For SrAl2Si2 (P-3m1), a density of 3.23 g/cm³ is wanted, with a tolerance of 0.01 g/cm³. The pressure is changed from run to run, and the density is calculated each time with PET-OMAD-S in UPET. It should be kept in mind that runs are possible at 0, 1.5, 3 and 6 GPa and at no other settings.

To begin with, a calculation is made at 0 GPa. It gives 2.97 g/cm³. The result obtained so far is too low. This can be corrected by using the fact that pressure raises the density. On that basis 1.5 GPa is chosen, giving 3.04 g/cm³.

A straight line through the last two runs reaches the target at about 5.6 GPa. The nearest setting available is 6 GPa, where 3.24 g/cm³ is obtained. This is within the tolerance, so the search is complete.